## Which pressure gives MgMnSe2 (P-4m2) the band gap we want

Take MgMnSe2 (P-4m2). Which pressure gives it a band gap of 2.540 eV, to within 0.006 eV? We'll find out by running PBE+U in VASP 6.6.1. Before these runs, the structures had already been relaxed, using PBE. We can't pick any setting we like. We can run at 0, 0.5, 1 and 1.5 GPa, and only there.

The first run is at 0 GPa, and it gives 2.502 eV. Too low at the extreme setting. So we can drop that end and look only the other way. 0.5 GPa is next. The result is 2.542 eV. That is close enough to 2.540 eV. The search is done after two runs.